### Finding a target maximum instantaneous d-shell moment within crystals that contain nickel

The task is to find, among 13 crystals that contain nickel, a crystal whose maximum instantaneous d-shell moment is 1.08 μB, within 0.03 μB. Each candidate is calculated in turn with PBEsol+DMFT as implemented in w2dynamics. The crystal structures had been relaxed with HSE06 before these calculations. The calculations assume a paramagnet at 600 K. The table below lists the maximum lasting d-shell moment of the candidates, as obtained in earlier calculations.

```
candidate     structure  max. lasting moment of a d shell (μB)
BaY2NiO5           Immm                                  1.842
MgNiO3              R-3                                  0.016
Y2NiO4           I4/mmm                                  1.797
Lu2NiO4          I4/mmm                                  1.794
SrNiO3           P6_3mc                                  0.004
La2NiO4          I4/mmm                                  1.824
CaNiO2             Cmcm                                  1.788
ZrNiGe     half-Heusler                                  0.020
NiWO4              P2/c                                  1.852
NiPbO2             Cmcm                                  1.776
Mg2NiO3            Immm                                  1.882
La2NiSe4         I4/mmm                                  0.547
TiNiGe     half-Heusler                                  0.020
```

Among crystals that contain nickel, a larger maximum lasting d-shell moment has mostly gone together with a larger maximum instantaneous d-shell moment in earlier results, and the choice of candidates is guided by this.

A first calculation for ZrNiGe yields 1.01 μB. Since the result is too low, the next candidate should have a larger maximum lasting d-shell moment. We choose La2NiSe4, with 0.547 μB, and obtain 1.08 μB. This crystal is therefore the one that was sought, and the search ends after two runs.